Which of 11 crystals that contain phosphorus has a shear modulus of 41.6 GPa, within 4.0 GPa? Candidates are calculated one by one with PET-MAD-S 1.6 in UPET. Earlier calculations give the volume per atom of each candidate:

| candidate | structure | volume per atom (Å³) |
|---|---|---|
| TaNb3As2P2 | Pmm2 | 16.726 |
| Ba2Cu2AsP | P-6m2 | 24.226 |
| Al5GaSbAs3P2 | Cm | 23.095 |
| Al3GaInP5 | R3m | 21.456 |
| Ge3Sn3P8 | P-6 | 26.447 |
| B6AsP5 | Cm | 11.999 |
| HfNbP2 | P-3m1 | 17.114 |
| Nb4P4Se3S | C2 | 17.105 |
| MoP | WC type | 14.421 |
| AlGa2Sb2P | P3m1 | 26.151 |
| Ga2In4Sb3P3 | C2 | 27.886 |

Among crystals that contain phosphorus, those with a larger volume per atom mostly have a lower shear modulus, according to earlier results. The choice follows that. A first run on Ba2Cu2AsP returns a shear modulus of 36.1 GPa. Below target, so Al5GaSbAs3P2 is chosen for its smaller volume per atom of 23.095 Å³. It yields 39.4 GPa. The search ends here, after two runs. This crystal is the one sought.